Searching crystals of four elements for a wanted minimum direct gap

I want to find which of 11 crystals of four elements has a minimum direct gap of 3.08 eV, within 0.07 eV. I calculate the minimum direct gap for one candidate at a time with PBE in CP2K.

Listing the formation energy of each candidate, taken from calculations done before:

| candidate | formation energy (eV/atom) |
|---|---|
| CsRbZrCl6 (F-43m) | −2.0446 |
| LiCuHBr (R3m) | −0.4600 |
| LaGa2BiO6 (I-42m) | −1.9371 |
| Ti2SnPb3O9 (P4mm) | −1.9640 |
| KScHf2O6 (I-42m) | −3.1727 |
| K2LaAlTe4 (C2/m) | −1.0252 |
| SrSn2PbO6 (P4/mmm) | −1.6199 |
| BaTi2PbO6 (Pmm2) | −2.6990 |
| Ca2HfPbO6 (I4/m) | −2.4972 |
| Li2AlInS4 (I-4) | −1.1435 |
| Y2ScGaN4 (R-3m) | −1.3248 |

I go by a trend among crystals of four elements: a higher formation energy usually comes with a smaller minimum direct gap.

1. First run: SrSn2PbO6, with a minimum direct gap of 1.31 eV.
2. To bring the value up I chose KScHf2O6, whose formation energy of −3.1727 eV/atom is lower. Its result is 3.09 eV.

Close enough to 3.08 eV. This is the one.